Locating the thickness of a film with (11-20) faces at which AlInSbAs (P3m1) reaches a target band gap

The question here is at which thickness of a film with (11-20) faces the band gap of AlInSbAs (P3m1) reaches 1.927 eV, within 0.050 eV. We answer it with r2SCAN calculations in the unnamed code. Only the settings 4.3, 8.6, 13 and 17.3 Å can be computed, and the search is restricted to these values.

At 13 Å, the first calculation gives 1.111 eV. The value is below the target. With only one point we cannot tell the direction, so we try 8.6 Å next and get 1.499 eV. Still short of the target, though the direction is right. A run at 4.3 Å gives 1.947 eV. This meets the target of 1.927 eV within the tolerance, so no further runs are needed.